Goal: find which of 8 crystals of two elements has a minimum direct gap of 1.06 eV, within 0.10 eV. The minimum direct gap is calculated for one candidate at a time with revPBE in GPAW 26.7.0. These calculations use structures previously relaxed with rev-vdW-DF2.

The mean atomic mass is already known for every candidate and is listed below.

```
candidate,structure,mean atomic mass (u)
BN,P-6m2,12.4
AlN,P6_3/mmc,20.5
GeS,Pnma,52.3
GaN,P6_3/mmc,41.9
BN,Fmm2,12.4
WSe2,R3m,113.9
GeSe,Pnma,75.8
MoTe2,P6_3/mmc,117.0
```

In crystals of two elements, mean atomic mass is a useful guide, since earlier results mostly pair a higher mean atomic mass with a smaller minimum direct gap.

The search begins with WSe2, whose minimum direct gap is 1.61 eV. The value lies above the target. A higher mean atomic mass is called for, and MoTe2, at 117.0 u, gives 0.99 eV. The search ends here, with this crystal as the answer.